AlGa3SbAs3 (Pmm2): share of As replaced by P needed for a chosen formation energy

Goal: find the share of As replaced by P at which the formation energy of AlGa3SbAs3 (Pmm2) reaches -0.3304 eV/atom, within 0.0030 eV/atom. Calculations with PET-OMat-S in UPET 0.3.1 answer this. Possible settings: 0, 33.3, 66.7 and 100 % only.

Starting at 0 %: -0.3031 eV/atom.

66.7 % comes next, because the first run, made at an extreme setting, gave too high a value and left settings on one side only. Result: -0.3291 eV/atom.

This is within the tolerance, so the search ends.